Looking through crystals that contain lithium for a given band gap

I used evGW@r2SCAN in VASP to find which of 11 crystals that contain lithium reaches a band gap of 4.394 eV. The tolerance was 0.200 eV, and each run covered one candidate. Before these calculations, the structures were relaxed with r2SCAN.

The candidates and their known mean atomic mass:

```
candidate,mean atomic mass (u)
Li2TaNbO6 (R3),38.4
Li3Sb (I4/mmm),35.6
Li8GeSnO8 (Amm2),20.8
LiAlO2 (R3m),16.5
Li3Al2GaO6 (Cm),20.0
Li9SbAs2 (Immm),27.8
Li3As (Fm-3m),23.9
LiGaO2 (R3m),27.2
LiN3 (C2/m),12.2
LiAlS2 (P6_3/mmc),24.5
Li3AlGa2O6 (Cm),23.6
```

The choice was guided by earlier results for crystals that contain lithium. In those, a higher mean atomic mass mostly came with a smaller band gap. Li3As came first. Its band gap is 2.078 eV. This falls short. LiN3 has a lower mean atomic mass, 12.2 u, so I tried it next. It gives 7.964 eV. A straight line through the last two results puts the target at a mean atomic mass of about 19.3 u. Li3Al2GaO6 comes nearest among those left, at 20.0 u. It gives 4.891 eV. A straight line through the last two points suggests a mean atomic mass of about 21.3 u. So I took Li8GeSnO8, at 20.8 u, the closest remaining match. That gives 6.798 eV. With Li8GeSnO8, the rule of thumb failed. Other factors besides mean atomic mass matter here. With the result above the target, Li3AlGa2O6 is selected next for its higher mean atomic mass of 23.6 u. This yields 4.326 eV. This is the one. The search among the crystals stops here.